For BaTiO3 (Amm2), the goal is an effective electron mass of 0.71 mₑ within 0.01 mₑ, and PBEsol calculations in VASP are used to find the biaxial strain in the (010) plane that achieves it. Because the runs could be performed only at -1.5, -0.75, 0, +0.75 and +1.5 %, the search for the wanted value is restricted to these settings.

The search opens with a run at -0.75 %, which gives 0.66 mₑ.

The value is too low. Because one run cannot indicate the direction, a second one at 0 % is needed, and it gives 0.68 mₑ.

The last step went the right way but not far enough, so the next run is at +1.5 %, further on. It gives 0.74 mₑ.

Drawing a straight line through the last two results places the target near +0.75 %. The run at +0.75 %, the nearest possible setting, gives 0.71 mₑ.

The value is therefore acceptable, and the search concludes after four runs in total.